From 10 crystals that contain antimony, a crystal is to be identified whose minimum direct gap is 1.909 eV, within 0.080 eV. The minimum direct gap is obtained one candidate at a time from PBE calculations in CP2K 2026.2. Prior to the calculations, each crystal structure had been relaxed with r2SCAN. Already known for all candidates is the mean atomic mass, listed in the table below.

| candidate | structure | mean atomic mass (u) |
|---|---|---|
| Al3Ga3Sb4As2 | Cm | 77.25 |
| AgSbSeS | R3m | 85.17 |
| Al3SbAs2 | P3m1 | 58.76 |
| Al4Sb3As | Amm2 | 68.52 |
| BiSbO4 | Cmmm | 65.79 |
| ScNiSb | half-Heusler | 75.14 |
| AlGa2Sb3 | P3m1 | 88.62 |
| TlSbO3 | R-3 | 74.83 |
| KSbO3 | R-3 | 41.77 |
| LaAl2SbO6 | I-42m | 41.06 |

Among crystals that contain antimony, the minimum direct gap has in earlier results mostly fallen as the mean atomic mass rises, and the search is guided accordingly. Starting with KSbO3, the calculated minimum direct gap is 3.127 eV. To lower the result, the search moves to a higher mean atomic mass: BiSbO4, with 65.79 u, gives 1.858 eV. This lies within the tolerance, and the crystal is accordingly the one sought.